# Finding the biaxial strain in the (001) plane that gives MnH2O2 (C2/m) a target density

Question: at which biaxial strain in the (001) plane does the density of MnH2O2 (C2/m) come to 3.452 g/cm³, within 0.006 g/cm³? I answer it with rev-vdW-DF2 calculations in VASP. I can only run the calculation at -3, -2, -1 and 0 %.

I begin with -1 % and get 3.407 g/cm³. Current result: too low. Because stretching a crystal usually lowers its density, the next setting is -3 %. It gives 3.494 g/cm³.

A linear estimate gives about -2.0 %. I take -2 %, the nearest setting, and get 3.450 g/cm³. This is close enough to 3.452 g/cm³. The search ends after three runs.